**Finding a target formation energy among crystals of space group Fm-3m**

The question is which of 11 crystals of space group Fm-3m has a formation energy of -2.4827 eV/atom, within 0.0500 eV/atom. We calculate the formation energy one candidate at a time with RPBE in SIESTA.

Earlier calculations give the following volume per atom for each candidate.

| candidate | volume per atom (Å³) |
|---|---|
| Ba2ZrSnO6 | 15.371 |
| La3In | 35.028 |
| Ba2LaPO6 | 14.587 |
| Rb2CdHgF6 | 19.507 |
| ZrNbCl6 | 30.595 |
| HfNbCl6 | 30.255 |
| Rb2PtCl6 | 30.727 |
| TiNbCl6 | 28.715 |
| Cs2CdHgCl6 | 31.651 |
| Ba2TiSnO6 | 14.305 |
| Cs2LiLaCl6 | 33.526 |

Among crystals of space group Fm-3m, those with a larger volume per atom mostly have a higher formation energy as well, judging by earlier results. That shapes which candidate we try.

1. The first candidate is HfNbCl6, and its formation energy comes out at -1.4039 eV/atom.
2. Above target, so on to Rb2CdHgF6, where the volume per atom is smaller (19.507 Å³). It gives -2.4708 eV/atom.

This is the crystal we were looking for, so the search stops after two runs.